Calculations with PBEsol in VASP were used to find the pressure at which Rh (hcp) has a lattice parameter a of 2.6803 Å, within 0.0009 Å. Runs can only be carried out at the following settings: 0, 1.5, 3, 4.5 and 6 GPa.

The search was started at 4.5 GPa, where 2.6742 Å was obtained. So far the value is too low. The next setting, 1.5 GPa, was picked on the side indicated by the fact that pressure usually shortens the lattice parameters, and it gave 2.6831 Å.

A straight line through the last two results gives about 2.4 GPa for the target. The nearest available setting is 3 GPa, which gave 2.6786 Å. Neither 1.5 GPa nor 3 GPa gives a result within the tolerance, although the target of 2.6803 Å lies between their results and no available setting lies between them. The closest value, 2.6786 Å, was obtained with 3 GPa. The target would be reached at about 2.4 GPa on a straight line between the two.

All runs described above are listed below in the order in which they were made.

```
pressure (GPa)   a (Å)
4.5             2.6742
1.5             2.6831
3               2.6786
```